Out of 11 crystals that contain germanium, the goal is one with a maximum zone-centre phonon frequency without LO shift of 182 cm⁻¹, within 20 cm⁻¹. Candidates are calculated one after another with PBEsol in Quantum ESPRESSO. Here are the volumes per atom of the candidates, taken from calculations done before:

| candidate | structure | volume per atom (Å³) |
|---|---|---|
| Hf3Ge | Pm-3n | 19.385 |
| SiGeO4 | Cmmm | 8.628 |
| GePbC2 | P-4m2 | 14.791 |
| MgIn2GeN4 | I-4 | 13.514 |
| HfGeO3 | cubic perovskite | 13.437 |
| HfGeO4 | I4_1/a | 10.274 |
| ZnCoRuGe | F-43m | 12.288 |
| ZnGeO2 | Pmc2_1 | 14.971 |
| Ru2SiGe | Heusler | 12.887 |
| ZrHfGe2 | P4/mmm | 19.555 |
| LaGe | Pnma | 25.918 |

Looking at earlier results for crystals that contain germanium, the ones with a larger volume per atom mostly show a lower maximum zone-centre phonon frequency without LO shift, so the volume per atom serves as a guide in the choice.

The first candidate is GePbC2, and its maximum zone-centre phonon frequency without LO shift comes out at 633 cm⁻¹. To bring the value down, the next candidate needs a larger volume per atom. That is ZrHfGe2, with 19.555 Å³, which gives 255 cm⁻¹. The result is above the target, so I moved to a crystal with a larger volume per atom, namely LaGe (25.918 Å³). That gives 174 cm⁻¹. So this crystal is the one, found after three runs.